This part looks for the biaxial strain in the (001) plane that gives CoSe (P4/nmm) a strain normal to the plane of 1.8 %, within 0.2 %. All runs use LDA in SIESTA 5.4.2. Calculations are only available at the following settings: -2, -1, +1 and +2 %.

We start at +1 %, which gives -1.2 %. With the value too low at this point, the physics helps: a crystal that is stretched in a plane usually gets thinner across it. Following that, the next setting is -2 %, which gave 2.2 %. Since the target falls between the runs at -2 % and +1 %, the next run is at -1 %, in between. That gives 1.2 %. The target of 1.8 % lies between the results for -2 % and -1 %, which are neighbouring settings, but neither is within the tolerance. The closer one is -2 %, with 2.2 %. A straight line between the two results reaches the target at about -1.6 %.